## Search among single layers for a target ionisation energy

The question is which of 10 single layers has an ionisation energy equal to 5.0 eV to within 0.1 eV. Candidates are calculated one after another with SCAN, using GPAW 26.7.0. Prior to these calculations, all structures were relaxed with PBE.

Values of band gap for all candidates are available from earlier calculations and are given in the table.

```
candidate	band gap (eV)
PbPS3	2.286
CdSnI4	2.220
MnBiSbSe4	0.581
MoTe2	1.169
MoSe2	1.523
GeS	2.028
Ge2TeS	1.062
InTe	1.573
GeSnI4	2.101
Ge4Te3S	0.917
```

The choice is guided by earlier results for single layers: in these, the ionisation energy is mostly higher where the band gap is larger.

The first candidate is MoSe2. Its ionisation energy is 5.5 eV. Since the value exceeds the target, the search moves to a smaller band gap. Ge2TeS, at 1.062 eV, gives 4.5 eV. Joining the last two results by a straight line gives a band gap of about 1.292 eV for the target. The closest candidate left is MoTe2, at 1.169 eV, which yields 5.0 eV. This crystal is the one sought, and the search ends.